At which biaxial strain in the (100) plane does the minimum direct gap of ZrTi3O8 (C222) come to 2.135 eV, within 0.008 eV? I used PBEsol calculations in VASP to find out. Only the settings -2.4, -1.2, 0, +1.2 and +2.4 % are open to calculation here.

A first calculation at 0 % gives 2.238 eV. This is above the target. To learn which way to go, I made a second run at −1.2 % and obtained 2.194 eV.

Drawing a straight line through the last two points puts the target at about −2.8 %. At −2.4 %, the closest available setting, the result is 2.140 eV. I stopped here: −2.4 % gives 2.140 eV, which meets the target.